For Ga8SbP7 (Cm) we search for the share of Ga replaced by Al that gives a lattice parameter a of 26.736 Å within 0.002 Å. Each run is a SevenNet-0 calculation in SevenNet. The setup allows runs at 0, 12.5, 62.5, 75 and 100 % and at nothing in between.

Starting point: 62.5 %, which gives 26.742 Å. We are above the target and do not yet know which way to move. So the next run is at 12.5 %, which gives 26.760 Å.

A straight line through the last two runs reaches the target at about 79 %. The nearest setting we can use is 75 %, and it gives 26.737 Å. This is within the tolerance, and the search is complete after three runs.